To find the share of Si replaced by Au that gives SiC (wurtzite) a distance to the site's neighbours of 2.140 Å within 0.003 Å, I ran r2SCAN calculations in the unnamed code. We can only run the calculations at 0, 2.78, 4.17 and 6.25 %.

The first run, at 6.25 %, gives 2.145 Å. With the first run at the limit of the range giving a value that was too high, every remaining setting lies on one side of it. Next in line was 2.78 %, which gave 2.128 Å. The results at 2.78 % and 6.25 % bracket the target. At 4.17 %, between them, the value is 2.138 Å. This lies within the tolerance of the target, which ends the search. By interpolation, the exact target of 2.140 Å lies at about 4.76 %.